Tuning the transverse strain of LuYO3 (R3c) through the strain along [11-20] under uniaxial stress

For LuYO3 (R3c), the transverse strain is to be brought to -0.544 %, within 0.050 %, by varying the strain along [11-20] under uniaxial stress. Calculations with PBEsol in the unnamed plane-wave code supply the values. Results can be obtained at -1.5, -0.75, +0.75 and +1.5 %, but not at intermediate settings.

The search begins at -0.75 %, which gives 0.269 %. The value so far is too high. Since a crystal that is stretched in one direction usually shrinks across it, the next setting is +1.5 %. It gives -0.516 %. The target was -0.544 %. This result is within the tolerance, so no further run is needed.